We look for the biaxial strain in the (001) plane at which YIr2 (cubic Laves) has a volume per atom of 17.852 Å³, within 0.010 Å³, using r2SCAN in the unnamed plane-wave code. Only the settings -1.5, -1, -0.5 and 0 % are available for runs.

At -1 %, the first result is 17.687 Å³.

So far the result is too low, and stretching a crystal usually gives it more volume. That points to 0 % as the next setting. It gives 17.853 Å³.

The run at 0 % gives 17.853 Å³, which meets the target of 17.852 Å³. This took two runs.

Between the runs, exactly 17.852 Å³ is reached at about -0.006 %, by interpolation.